Which of 8 sheets that contain tin has an electron affinity of 5.7 eV, within 0.1 eV? We answer this one candidate at a time. Each calculation uses HSE06 in VASP. Before these calculations, the structures had been relaxed with PBE.

Earlier calculations give the band gap of each candidate. The table lists these values.

```
candidate  band gap (eV)
GeSnS4              1.79
ZnSnBr6             3.04
PtSn2S6             2.42
CdSnBr6             3.06
ZrTiSnS6            1.30
HgSnBr6             2.90
ZrSn3S8             1.63
CdSnI4              2.73
```

Earlier results for sheets that contain tin show a pattern. Those with a larger band gap mostly have a smaller electron affinity. This guides the choice.

1. The search begins with ZnSnBr6. It gives 5.0 eV.
2. The value is too low. We choose PtSn2S6, whose band gap is smaller, at 2.42 eV. It returns 4.6 eV.
3. PtSn2S6 did not behave as expected. Its value moved away from the target. The band gap alone does not decide the result. We continue. As the last result is too low, we pick ZrTiSnS6, whose band gap of 1.30 eV is smaller, and find 5.7 eV.

The search ends with ZrTiSnS6. Its value, 5.7 eV, meets the target. It took three runs.